The goal is to find the biaxial strain in the (100) plane at which the band gap of Bi2TeO6 (Cmce) comes to 2.095 eV, give or take 0.006 eV. The tool for this is r2SCAN, run in GPAW. Runs were possible at a fixed set of values, namely -3, -2, -1 and 0 %.

A first run at -2 % returns 2.079 eV. This falls short of the target. With only one run, the right direction is unknown. A second run at 0 % gives 2.009 eV. The value got worse, not better. We turn around and run at -3 %. It gives 2.107 eV. No setting hits the target. The results for -3 % and -2 %, two neighbouring settings, bracket 2.095 eV. Both miss by more than the tolerance. The nearest is -3 %, which gives 2.107 eV. Drawing a straight line between the two results puts the target at roughly -2.6 %.